Which of the crystals that contain scandium reaches the wanted volume per atom?

The goal is a volume per atom of 8.272 Å³, within 0.200 Å³, among 9 crystals that contain scandium. We calculate candidates one by one with LAK in VASP. Below, each candidate comes with its known mean atomic mass.

| candidate | structure | mean atomic mass (u) |
|---|---|---|
| KScNb2O6 | I-42m | 37 |
| Sc2Hf2InN5 | R-3m | 63 |
| ScTlS2 | P6_3/mmc | 78 |
| LuScIn2N4 | Cm | 63 |
| ScBiO3 | P3m1 | 60 |
| YScH6O6 | P-6 | 17 |
| Sc2InN3 | P-3m1 | 41 |
| ScAl2N3 | Immm | 23 |
| ScAlN2 | P4/mmm | 25 |

Earlier results for crystals that contain scandium show that those with a higher mean atomic mass mostly have a larger volume per atom. We use this to guide the choice.

The first candidate is Sc2InN3, and its volume per atom comes out as 12.123 Å³. This is too high, so we move to a crystal with a lower mean atomic mass: ScAl2N3, with 23 u. It gives 9.516 Å³. We need a lower result, so we take YScH6O6, with a lower mean atomic mass of 17 u. The calculation gives 8.229 Å³. This crystal matches the target of 8.272 Å³, and the search ends.